## Search of films that contain niobium for a wanted work function

It was to be found which of 9 films that contain niobium reaches a work function of 3.877 eV, within 0.050 eV. For this, the candidates were calculated one at a time with PBEsol, using the unnamed plane-wave code. For each candidate the mean nearest-neighbour distance was known beforehand from earlier calculations, as shown in the following table.

```
candidate      crystal structure    film  mean nearest-neighbour distance (Å)
Nb2AsP(010)                   Pc   4.8 Å                                 2.51
NbMoN2(11-20)              P-6m2   4.3 Å                                 2.08
Nb2N(10-10)                P-31m   9.1 Å                                 2.09
TaNb3S8(100)                Cmmm  12.7 Å                                 2.37
TaNb3N4(100)                Imm2   7.4 Å                                 2.09
Nb2Te3(100)                 C2/m   6.2 Å                                 2.76
Ta2NbTe6(010)               C2/m   5.4 Å                                 2.67
NbSi2(11-20)              P6_422   6.4 Å                                 2.54
NbW2CN2(100)                  C2   6.1 Å                                 2.07
```

For films that contain niobium, a larger mean nearest-neighbour distance has been found in earlier results to go mostly with a larger work function. The choice was guided by this.

The first candidate taken was NbW2CN2(100), and its work function came out as 3.562 eV.

Too low a result was obtained, and the next candidate, Nb2N(10-10), was picked for its larger mean nearest-neighbour distance of 2.09 Å. Its result is 3.846 eV.

The target of 3.877 eV is met within the tolerance, so this crystal is the one that was sought.